**Searching crystals that contain yttrium for a wanted maximum zone-centre phonon frequency without LO shift**

This search covers 12 crystals that contain yttrium. The goal is a maximum zone-centre phonon frequency without LO shift of 748.2 cm⁻¹, within 10.0 cm⁻¹. Candidates are calculated one at a time with PET-MAD-S 1.6+D3(BJ) in UPET.

The table below lists the volume per atom of each candidate from earlier calculations.

```
candidate,volume per atom (Å³)
YScInN3 (I4mm),12.82
Y3Sc2GaN6 (Cm),13.00
Y3Al5N8 (Cmm2),10.69
YSc2Al2N5 (Imm2),10.81
Y2Sc3In2N7 (Imm2),12.54
Y2ScInN4 (I-4m2),13.25
YAlInN3 (P3m1),11.63
YSc2InN4 (R-3m),12.29
YScInN3 (Imm2),12.75
Y6AlInN8 (C2/m),13.43
YSc2InN4 (P2/m),12.36
Y2TeSe2 (I-4m2),33.59
```

We know something about crystals that contain yttrium from earlier results. When their volume per atom rises, their maximum zone-centre phonon frequency without LO shift mostly falls. So a candidate with a larger volume per atom likely has a lower maximum zone-centre phonon frequency without LO shift.

First comes YSc2InN4 (P2/m). The calculated maximum zone-centre phonon frequency without LO shift is 628.3 cm⁻¹.

This is too low. So we pick a crystal with a smaller volume per atom: YSc2Al2N5, with 10.81 Å³. It gives 757.1 cm⁻¹.

This crystal meets the tolerance. The search ends after two runs.